I want the share of Pb replaced by Ge at which BaPb3 (R-3m) has a volume per atom of 28.749 Å³, to within 0.400 Å³. The runs are PBE calculations in VASP 6.6.1. I can only run the calculations at 0, 22.2, 66.7, 77.8 and 100 %.

I start at 77.8 %, which gives 27.807 Å³. Too low, and the direction is unknown after one run. Second run at 100 %: 25.617 Å³. Drawing a straight line through the last two results, I expect the target near 68 %. I run the closest setting, 66.7 %, and get 28.850 Å³. The result matches the target of 28.749 Å³ closely enough, so I end the search.

The table below gives every run in the order it was made.

| share replaced (%) | volume per atom (Å³) |
|---|---|
| 77.8 | 27.807 |
| 100 | 25.617 |
| 66.7 | 28.850 |